### Candidates for a target effective hole mass among crystals that contain boron

Candidates: 12 crystals that contain boron. The effective hole mass of each is calculated in turn with PBEsol in GPAW 26.7.0 until one reaches 1.77 mₑ within 0.06 mₑ.

Candidate band gaps from earlier calculations are tabulated below.

```json
[
  {"candidate": "AlB5N6", "structure": "P31m", "band gap (eV)": 4.92},
  {"candidate": "AlBPN", "structure": "Pmc2_1", "band gap (eV)": 0.61},
  {"candidate": "Rb2B2SeS5", "structure": "P2_1", "band gap (eV)": 1.97},
  {"candidate": "CuBSe2", "structure": "I-42d", "band gap (eV)": 1.36},
  {"candidate": "TaNbB2O8", "structure": "I-4m2", "band gap (eV)": 3.00},
  {"candidate": "ScBN2", "structure": "R3m", "band gap (eV)": 2.45},
  {"candidate": "CuBTe2", "structure": "I-42d", "band gap (eV)": 1.05},
  {"candidate": "Al4BAs5", "structure": "Imm2", "band gap (eV)": 0.75},
  {"candidate": "Al6Ga4InBSb12", "structure": "Cm", "band gap (eV)": 0.67},
  {"candidate": "B3AsP2", "structure": "P3m1", "band gap (eV)": 0.96},
  {"candidate": "B4AsP3", "structure": "I-42m", "band gap (eV)": 1.08},
  {"candidate": "B3SbAsP", "structure": "Imm2", "band gap (eV)": 0.46}
]
```

For crystals that contain boron, earlier results show that those with a larger band gap mostly have a larger effective hole mass. The next candidate is chosen on this basis.

1. First run: CuBSe2, giving 0.34 mₑ.
2. The last value is too low. Moving to a larger band gap, the next candidate is TaNbB2O8, with 3.00 eV. It gives 1.81 mₑ.

This crystal satisfies the requirement, so no further candidates are checked. Total: two runs.